**How I picked one of the crystals of space group Imm2 for its mean nearest-neighbour distance**

Here the goal is a mean nearest-neighbour distance of 2.85 Å, to within 0.02 Å, among 11 crystals of space group Imm2. I did the calculations one by one with LDA in SIESTA.

The mean atomic mass is already known for every candidate, as listed below.

| candidate | mean atomic mass (u) |
|---|---|
| Ti2SeS | 52 |
| ZrHf2TiWN5 | 75 |
| TaW3Se8 | 114 |
| Hg5Te4Se | 159 |
| Al2In6Sb2As5P | 87 |
| Hg5TeSe2S2 | 135 |
| Ga2InAs3 | 80 |
| TiMo3S8 | 49 |
| Hf3Si3N8 | 52 |
| TaNbBi2 | 173 |
| NbNiPt | 116 |

I chose the next candidate using a trend from earlier results: for crystals of space group Imm2, a higher mean atomic mass mostly means a larger mean nearest-neighbour distance.

I started with TaW3Se8, which gives 2.54 Å. To bring the value up, TaNbBi2 is chosen for its higher mean atomic mass (173 u). Result: 2.85 Å. So this crystal is the answer, after two runs.